For TiO2 (I4_1/amd), which share of Ti replaced by Sn brings the density to 3.957 g/cm³, within 0.100 g/cm³? We calculate it with PBEsol, using the unnamed code. The settings we can actually compute are 0, 25, 50, 75 and 100 %, and no others.

Run one, at 100 %: 6.070 g/cm³. The first run used an end of the available range and gave a value above the target. Only settings on one side remain, so 50 % is run next. It gives 5.043 g/cm³. Right direction, too short a step. At 25 %, further on, we get 4.499 g/cm³. Fit a straight line to the last two results and the target lands at roughly 0 %. At 0 %, the nearest setting, we get 3.908 g/cm³. That is inside the tolerance. No further runs are needed.